For WSi2 (I4/mmm), the thickness of a film with (001) faces is sought at which the density of states near the Fermi level equals 0.591 states/eV per atom within a tolerance of 0.030 states/eV per atom. The density of states near the Fermi level is calculated with PBE using GPAW. Calculations are available only at 3.9, 7.9, 11.8 and 15.7 Å.

A first calculation at 11.8 Å yields 0.534 states/eV per atom. The value is too low, and one run alone does not indicate the direction of change. A second run at 15.7 Å is therefore made, giving 0.382 states/eV per atom.

The result moved the wrong way. A run at 7.9 Å, on the opposite side, gives 0.600 states/eV per atom. This satisfies the tolerance. The search therefore ends, having required three runs in total.